A density of 7.570 g/cm³, within 0.010 g/cm³, was sought for Zn (hcp) by varying the biaxial strain in the (11-20) plane. All runs were performed with PBEsol in VASP 6.6.1. Results can be obtained at 0, +0.75, +1.5 and +2.25 %, and at no other settings.

The first run, at +2.25 %, gave 7.394 g/cm³.
Because stretching a crystal usually lowers its density, a value that is too low indicates on which side the next setting should lie. Accordingly, +0.75 % was tried, with a result of 7.571 g/cm³.
The value agrees with the target of 7.570 g/cm³ within the tolerance, and the search was therefore stopped after two runs.